### Selection of crystals that contain oxygen by formation energy

This search looked among 9 crystals that contain oxygen for one with a formation energy of -2.28 eV/atom, within 0.05 eV/atom. Candidates were calculated one after another using r2SCAN in the unnamed plane-wave code. The mean atomic mass of every candidate was already known and is listed below.

| candidate | mean atomic mass (u) |
|---|---|
| CaO (CsCl type) | 28 |
| Li2O2 (P6_3/mmc) | 11 |
| SrO (zinc blende) | 52 |
| TiO2 (baddeleyite) | 27 |
| HfO2 (cotunnite) | 70 |
| V2O5 (C2/m) | 26 |
| V2O5 (Pmmn) | 26 |
| Nb2O5 (C2/c) | 38 |
| ZrO2 (cotunnite) | 41 |

For crystals that contain oxygen, earlier results indicated that the formation energy is mostly lower where the mean atomic mass is higher. This was used to pick candidates.

The search began with ZrO2, whose formation energy came out as -3.66 eV/atom.

To raise the value, a lower mean atomic mass was needed. Li2O2, with a mean atomic mass of 11 u, came next and gave -1.53 eV/atom.

Being too high, this pointed to a crystal with a higher mean atomic mass. The choice was TiO2, with 27 u, and it gave -3.29 eV/atom.

The result was below the target, and the next candidate was chosen with a lower mean atomic mass. This was V2O5 (C2/m) (26 u), which gave -2.30 eV/atom.

This crystal satisfied the target within the tolerance, and no further candidates were checked.